Matching a required band gap within a set of crystals that contain bismuth

Among 14 crystals that contain bismuth, a crystal with a band gap of 2.85 eV, within 0.09 eV, was sought. Candidates were calculated one after another using PBE in CP2K. These calculations started from structures that had already been relaxed with PBEsol.

The table below gives the known mean atomic mass of each candidate.

<table>
<tr><th>candidate</th><th>mean atomic mass (u)</th></tr>
<tr><td>In4Bi3Sb (Amm2)</td><td>151</td></tr>
<tr><td>Sc2GaBiN4 (C2/m)</td><td>53</td></tr>
<tr><td>Y3BiS2O4 (Amm2)</td><td>60</td></tr>
<tr><td>CaScPbBiO6 (F-43m)</td><td>60</td></tr>
<tr><td>Lu2BiSb (R-3m)</td><td>170</td></tr>
<tr><td>ScAl2BiO6 (R3)</td><td>40</td></tr>
<tr><td>BiVO4 (P4/nbm)</td><td>54</td></tr>
<tr><td>Sr2NbBiO6 (Pmm2)</td><td>57</td></tr>
<tr><td>TaBiSb2O10 (Amm2)</td><td>57</td></tr>
<tr><td>Ca2TaBiO6 (Pmm2)</td><td>57</td></tr>
<tr><td>Nb6BiSb (Pm-3)</td><td>111</td></tr>
<tr><td>SrAg4BiP (R3m)</td><td>108</td></tr>
<tr><td>ScAlBi2O6 (I4/m)</td><td>59</td></tr>
<tr><td>Li3Bi (P6_3/mmc)</td><td>57</td></tr>
</table>

Candidates were picked using a trend seen in earlier results for crystals that contain bismuth, where those with a higher mean atomic mass mostly showed a smaller band gap. The first candidate was ScAlBi2O6, with a band gap of 1.06 eV. The result was below the target, so the next candidate had a lower mean atomic mass. This was Sc2GaBiN4 (53 u), which gave 1.09 eV. Since the last result fell short of the target, ScAl2BiO6 was tried next, as its mean atomic mass of 40 u was lower. It gave 2.81 eV. The tolerance was met with this crystal, and the search ended.